The Debye temperature of crystals of four elements and a search for a chosen value

Suppose we want a crystal with a Debye temperature of 522.6 K, give or take 20.0 K, among 13 crystals of four elements. We calculate the Debye temperature of the candidates one by one with SevenNet-0, using SevenNet. For each candidate, the mean nearest-neighbour distance is known from previous calculations. These values are collected here.

<table>
<tr><th>candidate</th><th>mean nearest-neighbour distance (Å)</th></tr>
<tr><td>Ti3Co3Si2Ge (P-6)</td><td>2.4254</td></tr>
<tr><td>GaIn2As2P (I-4m2)</td><td>2.5470</td></tr>
<tr><td>Al3GaIn2N6 (P1)</td><td>1.9549</td></tr>
<tr><td>AlGaInN3 (P3m1)</td><td>1.9650</td></tr>
<tr><td>Co5Ni3Si3Ge5 (Pm)</td><td>2.3380</td></tr>
<tr><td>Mg3Zn2CdS6 (Pm)</td><td>2.4162</td></tr>
<tr><td>Mg2Zn3CdO6 (R3)</td><td>2.0110</td></tr>
<tr><td>CoNi2PtSi4 (P2_1/m)</td><td>2.3256</td></tr>
<tr><td>BaZrNi2Sb2 (R3m)</td><td>2.6896</td></tr>
<tr><td>Cs2Sr2BrCl5 (I4/mmm)</td><td>3.1133</td></tr>
<tr><td>La2ScGaO6 (P-6m2)</td><td>2.0907</td></tr>
<tr><td>Ba2NbSnO6 (Fm-3m)</td><td>2.2551</td></tr>
<tr><td>Al4SiSnO10 (Amm2)</td><td>1.8433</td></tr>
</table>

A useful guide here comes from earlier results for crystals of four elements. In these, a larger mean nearest-neighbour distance is mostly found together with a lower Debye temperature, and we chose candidates accordingly.

First we calculate Cs2Sr2BrCl5, which gives 175.6 K.

The result is below the target. Following the rule of thumb, we turn to a smaller mean nearest-neighbour distance and try CoNi2PtSi4 (2.3256 Å), which gives 349.7 K.

Since we are below the target, we look for a smaller mean nearest-neighbour distance. For AlGaInN3 it is 1.9650 Å, and the result is 526.5 K.

This crystal is therefore the one we set out to find, with 522.6 K as the target, and no further candidates needed checking.